### Selecting from crystals that contain yttrium by effective electron mass

Using LDA in VASP, we calculate the effective electron mass of 12 crystals that contain yttrium one by one until a value of 0.65 mₑ, within 0.03 mₑ, is found.

The band gap of each candidate is known from earlier calculations and is listed in the following table.

| candidate | structure | band gap (eV) |
|---|---|---|
| Y2Sc4AlInN8 | Fmmm | 0.450 |
| YAlGaN3 | P3m1 | 0.874 |
| La2LuYO6 | Pm | 3.880 |
| Y2Al3GaN6 | P3m1 | 0.507 |
| Cs2RbYF6 | Fm-3m | 6.327 |
| Ba2YTaO6 | C2/m | 3.555 |
| YScAl2O6 | P-3m1 | 4.025 |
| YScIn2N4 | P4mm | 0.431 |
| LaYCu2O4 | P2/m | 2.200 |
| LaYO3 | Cm | 3.210 |
| YAlN2 | P-6m2 | 0.541 |
| YGaN2 | I4_1/amd | 1.514 |

The choice of the next candidate follows a tendency seen in earlier results for crystals that contain yttrium, where a larger band gap mostly goes with a larger effective electron mass.

A first calculation for LaYO3 yields 1.08 mₑ.

With the result above the target, we continue with YAlGaN3, whose band gap is smaller at 0.874 eV. It gives 0.38 mₑ.

From the last two results, a linear estimate suggests a band gap of about 1.775 eV. We therefore calculate YGaN2, whose band gap of 1.514 eV is the closest left, and obtain 0.41 mₑ.

With the result below the target, we continue with LaYCu2O4, whose band gap is larger at 2.200 eV. It gives 0.63 mₑ.

This crystal matches the target of 0.65 mₑ within the tolerance and is the one that was looked for.